### Finding the thickness of a film with (110) faces that gives GaP (zinc blende) a chosen ionisation energy

We want the thickness of a film with (110) faces at which GaP (zinc blende) has an ionisation energy of 5.414 eV, with a tolerance of 0.003 eV. Each run is an LDA calculation in CP2K. For this question, the set of allowed settings is fixed: 5.8, 7.7, 9.6 and 11.5 Å.

We start at 7.7 Å. The result is 5.457 eV.

Too high. A single run does not say which way to change the setting, so the next run is at 11.5 Å. It gives 5.412 eV. This is within the tolerance, so the search ends.